The task is to identify which of 8 crystals of space group P2_1/m has a band gap within 0.100 eV of 0.530 eV, calculating the band gap with SCAN in GPAW for one candidate at a time. The geometries come from a prior relaxation with r2SCAN.

The mean atomic mass of each candidate is already known and listed below.

| candidate | mean atomic mass (u) |
|---|---|
| Ag3PbP7 | 67.97 |
| Ag3SiP7 | 51.68 |
| HfTiO4 | 48.39 |
| Cu2Pt | 107.39 |
| HfTiS4 | 59.10 |
| Rb2Li2SeS | 49.31 |
| HfTiSe4 | 90.37 |
| Ag3SnP7 | 59.92 |

Among crystals of space group P2_1/m, a higher mean atomic mass has mostly gone with a smaller band gap in earlier results, and the search uses this as a guide.

The first candidate is Rb2Li2SeS, with a band gap of 3.097 eV. Above target, so the search moves to HfTiSe4, with a higher mean atomic mass (90.37 u), and obtains 0.608 eV. This is the crystal the search was looking for.